The goal is a crystal with a basal-plane Drude plasma energy of 7.427 eV, within 0.100 eV, from a pool of 11 crystals that contain tantalum. Calculations with PBEsol, run in the unnamed plane-wave code, check the candidates one by one. The table shows the Fermi velocity for every candidate, taken from earlier calculations.

```
candidate,mean Fermi velocity (×10⁵ m/s)
TaAlNiCu (P4mm),4.5
TiTa2Al (P4/mmm),2.9
TaWMo (P3m1),7.5
TaSiGe2 (R-3m),6.0
TaRuGe (P-6m2),5.9
TaAlIr2 (P4/mmm),7.1
TiTaC (R3m),3.6
TaMo2 (I4/mmm),8.0
Ta2Ag (CdI2 type),4.8
TiTaRe2 (P4mm),5.5
TaSiC2 (R3m),3.7
```

The search is guided by earlier results for crystals that contain tantalum, in which a higher Fermi velocity usually came with a higher basal-plane Drude plasma energy.

Calculated first, TaAlNiCu yields a basal-plane Drude plasma energy of 6.636 eV. Since the result is too low, the search turns to TiTaRe2, whose Fermi velocity is higher at 5.5 ×10⁵ m/s. Its result is 6.023 eV. With TiTaRe2, the result drifts away from the target instead of toward it, so factors besides Fermi velocity play a part. The search moves on. Since the result is too low, the search turns to TaWMo, whose Fermi velocity is higher at 7.5 ×10⁵ m/s. Its result is 7.147 eV. The last two results, taken along a straight line, suggest a Fermi velocity of about 8.0 ×10⁵ m/s. Among the remaining candidates, TaMo2 with 8.0 ×10⁵ m/s lies closest. Its result is 7.391 eV. That matches the target of 7.427 eV within the tolerance, so the search ends with this crystal.